**Search over biaxial strain in the (001) plane for the strain normal to the plane of Ag3Sn (Pmmn)**

The question is which biaxial strain in the (001) plane brings the strain normal to the plane of Ag3Sn (Pmmn) to -1.1 %, within 0.2 %. It is answered with SCAN+rVV10 in VASP 6.6.1. The data set covers -2, -1, +1 and +2 % and no other settings.

At +2 %, the first run gives -2.1 %.

Because a crystal that is stretched in a plane usually gets thinner across it, a value that is too low calls for a move to +1 %. The run with +1 % gives -1.1 %.

This is within the tolerance. The search ends here.